# Tuning the minimum direct gap of BaSnO3 (cubic perovskite) by pressure

At which pressure does the minimum direct gap of BaSnO3 (cubic perovskite) reach 1.53 eV, within 0.08 eV? Calculations with PBEsol in VASP answer this. Runs are available only at 0, 5, 10 and 20 GPa.

The search starts at 10 GPa, which gives 2.03 eV. With the result too high and only one run so far, a second is made at 5 GPa: 1.69 eV. The last step went the right way but not far enough, so the next run is at 0 GPa. It gives 1.31 eV. The search ends without a match. The target of 1.53 eV lies between the results for 0 GPa and 5 GPa, which are adjacent settings. Neither is within the tolerance. The nearer one is 5 GPa, with 1.69 eV, and linear interpolation puts the target at about 2.9 GPa.